Which of 14 crystals of three elements has an elastic constant C11 of 484 GPa, within 20 GPa? Candidates are calculated one at a time with vdW-DF using SIESTA.

For reference, the table gives the volume per atom of all candidates. The numbers are from earlier calculations.

| candidate | structure | volume per atom (Å³) |
|---|---|---|
| Al2PN | P3m1 | 15.807 |
| HfTaC2 | P-4m2 | 15.333 |
| LaNiAg | P-6m2 | 23.558 |
| ZrNbC2 | P4/mmm | 12.452 |
| LiIn2Ir | Heusler | 18.394 |
| LiLaAg | P-6m2 | 26.063 |
| NaReO4 | I4_1/amd | 17.537 |
| TaHgO3 | cubic perovskite | 13.383 |
| MgTaO3 | cubic perovskite | 13.010 |
| SnPbO3 | cubic perovskite | 14.867 |
| TaZnO3 | cubic perovskite | 12.922 |
| HfNbC2 | P4/mmm | 12.221 |
| TaCdO3 | cubic perovskite | 13.286 |
| LiTaO3 | R3c | 11.120 |

Candidates are chosen with one trend in mind. In earlier results for crystals of three elements, those with a larger volume per atom mostly show a lower elastic constant C11.

1. Candidate one is TaHgO3. Its calculated elastic constant C11 is 346 GPa.
2. The value is too low. The next crystal, HfNbC2, has a smaller volume per atom of 12.221 Å³. The result is 499 GPa.

The search is complete after two runs. This crystal meets the target.